## Target volume per atom for BP (zinc blende): scan of uniaxial strain along z

At which uniaxial strain along z does the volume per atom of BP (zinc blende) reach 11.87 Å³ within 0.04 Å³? Determined by calculations with PBE in the unnamed code. Of all settings, only -1.5, 0, +1.5, +2.5 and +3 % can be used for runs.

Starting at 0 %, the result is 11.76 Å³. The value so far is too low. Since stretching a crystal usually gives it more volume, the next setting is +2.5 %, which gives 12.06 Å³.

A straight line through the last two results points to about +0.92 %. The nearest setting, +1.5 %, gives 11.94 Å³. Neither 0 % nor +1.5 %, the two settings whose results enclose 11.87 Å³, is within tolerance. +1.5 % is closer, giving 11.94 Å³. A straight line between them places the target at approximately +0.92 %.